Target: a formation energy of 0.185 eV/atom for Si8GeSn3 (Cm), within 0.009 eV/atom. Setting varied: share of Sn replaced by Pb. Each run is calculated with PBEsol in Quantum ESPRESSO. The set of permitted settings is limited to 0, 33.3, 66.7 and 100 %.

The search starts at 0 %, where the result is 0.126 eV/atom. With the first run at an end of the range and its value too low, only one direction is left to explore. The workflow continues with 66.7 %: 0.251 eV/atom. From the last two runs, a linear estimate places the target at about 31 %. At 33.3 %, the nearest setting available, the result is 0.188 eV/atom. The result matches the target 0.185 eV/atom within the tolerance, so no further runs are needed.